## A crystal with the target band gap among crystals of space group Cccm

Among 8 crystals of space group Cccm, I searched for one whose band gap equals 2.01 eV to within 0.08 eV, using PBEsol calculations in GPAW, one candidate at a time.

Each candidate's volume per atom was already available from earlier calculations. I list them here.

```
candidate  volume per atom (Å³)
SrGa2S4                   23.20
YSc2InN4                  12.27
Zr2HfTiN4                 11.10
ZnGa2S4                   19.24
In3Ni2Au                  18.56
Sc2GeTe4                  27.89
Ga2CdS4                   20.57
MgGa2S4                   19.84
```

For crystals of space group Cccm, earlier calculations show that the band gap mostly rises with the volume per atom: a larger volume per atom usually comes with a larger band gap. This guided my choice.

The first candidate is YSc2InN4, whose band gap comes out as 0.67 eV.

To raise the result, I turned to MgGa2S4, which has a larger volume per atom of 19.84 Å³. Its result is 2.03 eV.

With this result, the crystal meets the target value 2.01 eV, and no further candidates were needed.